The aim here is a volume per atom of 15.0 Å³ for Pt (fcc), to within 0.1 Å³, by adjusting the share of Pt replaced by Ag. Each trial is a calculation with PET-OMAD-S in UPET. Only the following settings can be computed: 0, 25, 50, 75 and 100 %.

At 75 %, the starting point, the result is 16.1 Å³.

That is too high, and a single run does not show which way to move, so a second run is made at 25 %. It gives 15.3 Å³.

The last two points, joined by a straight line, suggest about 6 %. So the next run is at 0 %, the nearest setting, with a result of 15.0 Å³.

This is close enough to the target of 15.0 Å³, so the search stops after three runs.